Finding the biaxial strain in the (001) plane that gives BaCo2As2 (I4/mmm) a target density

Question: at which biaxial strain in the (001) plane does the density of BaCo2As2 (I4/mmm) reach 7.15 g/cm³, within 0.01 g/cm³? Calculations with PBEsol in the unnamed plane-wave code answer it. We can run at 0, +1.5, +3 and +4.5 % only.

The first run, at 0 %, gives 7.21 g/cm³.

Stretching a crystal usually lowers its density. With the current value too high, the next setting is +3 %, which yields 7.08 g/cm³.

A straight line through the two latest runs hits the target at about +1.4 %. At +1.5 %, the nearest available setting, the result is 7.15 g/cm³.

This meets the target of 7.15 g/cm³ within tolerance, and no further runs are needed.